Screening crystals that contain magnesium for a target band gap

Which of 10 crystals that contain magnesium has a band gap of 1.13 eV, to within 0.20 eV? We calculate the band gap for one candidate at a time, using revTPSS in VASP 6.6.1.

Before we begin, it helps to look at the formation energy of each candidate, known from earlier calculations.

| candidate | structure | formation energy (eV/atom) |
|---|---|---|
| MgZn2Hg2S5 | Imm2 | −0.6073 |
| MgZnSe2 | P3m1 | −0.9584 |
| MgO | rock salt | −2.7993 |
| Mg2Ge | antifluorite | −0.3004 |
| Mg3CdO4 | Pm-3m | −2.2282 |
| Mg4ZrSi2SnN8 | P1 | −1.0233 |
| RbMgBi | P4/nmm | −0.4847 |
| Mg2ZnPd | P4/mmm | −0.3778 |
| MgPb | WC type | −0.0276 |
| Ca2MgP2O8 | R-3m | −2.7264 |

We can use earlier results for crystals that contain magnesium here: those with a higher formation energy mostly have a smaller band gap, so this guides the choice.

Our first calculation is for Mg2ZnPd, and it gives 0.00 eV.

Too low. Following the rule of thumb, we move to a lower formation energy and try MgZnSe2 (−0.9584 eV/atom), which gives 1.87 eV.

Fitting a straight line to the last two results, we expect the target near a formation energy of −0.7286 eV/atom. We try MgZn2Hg2S5, the nearest remaining candidate at −0.6073 eV/atom, and get 1.14 eV.

That falls within the tolerance, so the search among the crystals is complete.